At what share of P replaced by N does the mean nearest-neighbour distance of GaP (R-3m) come to 1.809 Å, within 0.009 Å? Calculations with PBEsol in the unnamed code answer this. Values exist only at 0, 16.7, 66.7, 83.3 and 100 %, with no intermediate settings.

The search starts at 83.3 %, with 1.792 Å. The value is too low, and one run does not show which way to go, so 100 % is tried next: 1.743 Å. The last step went the wrong way, so 66.7 %, on the other side, is next, giving 1.837 Å. Neither 66.7 % nor 83.3 %, adjacent among the available settings, gives a result within the tolerance of the target value, although the target of 1.809 Å lies between them. The best available is 83.3 %, at 1.792 Å. The straight line joining the two results meets the target at about 77 %.